The target is a maximum zone-centre phonon frequency without LO shift of 174.47 cm⁻¹ with a tolerance of 10.00 cm⁻¹, among 8 crystals of space group Fm-3m that contain bromine. Calculations use PET-MAD-S 1.6 in UPET 0.3.1, one candidate at a time.

The candidates and their known mean atomic masses:

| candidate | mean atomic mass (u) |
|---|---|
| Cs2TeBrF6 | 58.7 |
| K6Br3N | 48.8 |
| Cs2SBrF6 | 49.2 |
| K2PbBrF6 | 47.9 |
| Ag2SeBr6 | 86.0 |
| Cs2InAgBr6 | 96.8 |
| Cs2SeBrF6 | 53.9 |
| Cs2CdPbBr6 | 106.5 |

The choice follows a trend from earlier results for crystals of space group Fm-3m that contain bromine: where the mean atomic mass is higher, the maximum zone-centre phonon frequency without LO shift is mostly lower.

1. We begin with Cs2TeBrF6. Its maximum zone-centre phonon frequency without LO shift comes out as 469.45 cm⁻¹.
2. Since the value exceeds the target, we pick Cs2CdPbBr6, with a higher mean atomic mass of 106.5 u. Its result is 176.31 cm⁻¹.

That matches the target of 174.47 cm⁻¹, and the search among the crystals stops here.